The aim was to find, among 12 crystals of space group P4mm, a crystal with a density of 9.55 g/cm³ within 0.10 g/cm³. Calculations used MACE-MPA-0 in MACE, one candidate after another.

The known mean atomic mass of every candidate is listed below.

\begin{tabular}{lr}
\hline
candidate & mean atomic mass (u) \\
\hline
Fe6Co6NiPt & 67 \\
FeCu3Sb2 & 82 \\
TiTaNb2 & 104 \\
CeTi2Ga2Sb & 83 \\
CoIr2RuSi8 & 64 \\
HfSnO3 & 69 \\
Ti2ZnPt & 89 \\
ScCoBC & 32 \\
NbAlCoCu & 61 \\
KLaHfSnO6 & 57 \\
Al2CoCu3 & 51 \\
MnPdPt2 & 138 \\
\hline
\end{tabular}

Among crystals of space group P4mm, a higher mean atomic mass mostly goes with a higher density, according to earlier results. This trend guided the search.

The first candidate is MnPdPt2. Its density is 15.02 g/cm³. The result exceeds the target. CeTi2Ga2Sb, with its lower mean atomic mass of 83 u, gives 6.43 g/cm³. A straight line through the last two results puts the target at a mean atomic mass of about 103 u. Of the remaining candidates, TiTaNb2 comes nearest (104 u). It gives 9.59 g/cm³. This is the crystal that was sought.